# Matching a target density within a set of crystals of space group Im-3m

Among 14 crystals of space group Im-3m, one with a density within 0.200 g/cm³ of 7.396 g/cm³ is sought. Calculations are performed with PBEsol in GPAW 26.7.0 for a single candidate at a time. As a basis for the selection, the table lists the previously known mean atomic mass of each candidate.

```
candidate    mean atomic mass (u)
HfGa4                          91
Hf4Co7Ge6                      92
Si3Bi                          73
Ti3Fe5                         53
Al3GaF12                       24
MnGa4                          67
LaY3Al4O12                     35
Ti3AlCo4                       51
Sc4AgRh3                       75
Cs4ZnCl6                       74
Ti4Co7Si6                      45
Sc4Ag3Rh                       76
Cs4Sn3PbF12                    66
Ti3NbAl12                      35
```

Since earlier results for crystals of space group Im-3m show a higher density mostly where the mean atomic mass is higher, the candidates are chosen with this in view.

Hf4Co7Ge6 is calculated first. Its density is 11.106 g/cm³.

Since the result is too high, the search moves to a lower mean atomic mass. The candidate Ti3AlCo4, whose mean atomic mass is 51 u, gives 6.814 g/cm³.

A linear estimate from the last two results places the target near a mean atomic mass of 57 u. The nearest remaining candidate is Ti3Fe5, with 53 u, which yields 7.288 g/cm³.

The search among the crystals is therefore complete, with this crystal meeting the target of 7.396 g/cm³.